**Screening crystals that contain gallium by band gap**

The aim is to find, among 12 crystals that contain gallium, one with a band gap of 2.06 eV, within 0.10 eV. Candidates are calculated one by one with PBE in FLEUR MaX-R8.1. All geometries come from an earlier relaxation with PBEsol.

Each candidate's mean atomic mass, known beforehand, is given below.

| candidate | structure | mean atomic mass (u) |
|---|---|---|
| ScAlGa2P4 | I2_12_12_1 | 41.9 |
| Al3Ga3SbAs5 | P3m1 | 65.5 |
| ScAlGa2N4 | P-42m | 33.4 |
| ScGaB2N4 | Amm2 | 24.0 |
| Ga3InCd2O8 | R-3m | 48.3 |
| Sc3Ga2N5 | C2/m | 34.4 |
| ZnGaTlO4 | R3m | 57.6 |
| Ga2InB2P5 | I-4m2 | 43.1 |
| AlGaO3 | R32 | 28.9 |
| GaInSbAs | R3m | 95.3 |
| MnGa2Ir | P4/mmm | 96.7 |
| Zn2Ga2C3 | R3m | 43.7 |

The choice is guided by earlier results for crystals that contain gallium: where the mean atomic mass is higher, the band gap is mostly smaller. The first candidate is ZnGaTlO4, with a band gap of 0.49 eV. Too low. Next comes ScGaB2N4, with a lower mean atomic mass of 24.0 u. Result: 2.00 eV. This crystal meets the target of 2.06 eV, and the search ends after two runs.